The task in this exercise is to find the share of Zn replaced by Hg that brings the lattice parameter c of ZnTe (P6_422) to 9.624 Å, to within 0.009 Å, using PET-OMAD-S as implemented in UPET. Calculations are available only at the following settings: 0, 3.7, 8.33 and 16.67 %.

To start, we try 0 %, which gives 9.575 Å. Here the first result is too low, and it came from an extreme setting. That leaves settings on one side only. Taking 3.7 % next, we obtain 9.594 Å. Drawing a straight line through the last two points gives an estimate of about 9.5 %. We run the nearest setting, 8.33 %, and get 9.619 Å. That value lies close enough to the target of 9.624 Å, and the search stops after three runs.